Films with (110) faces that contain sulfur with a chosen surface energy

Here we look for a crystal among 9 films with (110) faces that contain sulfur with a surface energy of 0.753 J/m², within 0.030 J/m², calculating the surface energy with PET-MAD-S 1.6+D3(BJ) in UPET candidate by candidate.

Earlier calculations already give the mean nearest-neighbour distance for every candidate, as listed here.

| candidate | crystal structure | film | mean nearest-neighbour distance (Å) |
|---|---|---|---|
| AgGaS2(110) | I-42d | 8.2 Å | 2.295 |
| GaCuS2(110) | I-42d | 9.5 Å | 2.237 |
| Ba2S3(110) | I4_1md | 4.3 Å | 2.619 |
| Ba2MgSO6(110) | Fm-3m | 5.5 Å | 1.910 |
| CdS(110) | zinc blende | 8.4 Å | 2.475 |
| CuInS2(110) | I-42d | 3.9 Å | 2.304 |
| BeS(110) | zinc blende | 5.2 Å | 2.035 |
| LaSO(110) | Cmce | 10.9 Å | 2.215 |
| BaTiS4(110) | C2/c | 12.7 Å | 2.313 |

As a guide, earlier results show that films with (110) faces that contain sulfur with a larger mean nearest-neighbour distance mostly have a lower surface energy.

First up is CuInS2(110), with a result of 0.583 J/m². To bring the value up, a crystal with a smaller mean nearest-neighbour distance is needed. LaSO(110), with a mean nearest-neighbour distance of 2.215 Å, gives 1.163 J/m². The last two results, joined by a straight line, suggest a mean nearest-neighbour distance of about 2.278 Å. Next is therefore AgGaS2(110), at 2.295 Å, the nearest remaining candidate, giving 0.610 J/m². A linear estimate based on the last two results gives a mean nearest-neighbour distance of about 2.274 Å. Since GaCuS2(110) is nearest among those left, at 2.237 Å, it is calculated next and gives 0.719 J/m². After four runs, the search ends without a match. The results so far and the rule that guided the search point to a mean nearest-neighbour distance between 2.215 Å and 2.237 Å, but none of the untried candidates falls in that range. The closest result was that of GaCuS2(110), at 0.719 J/m².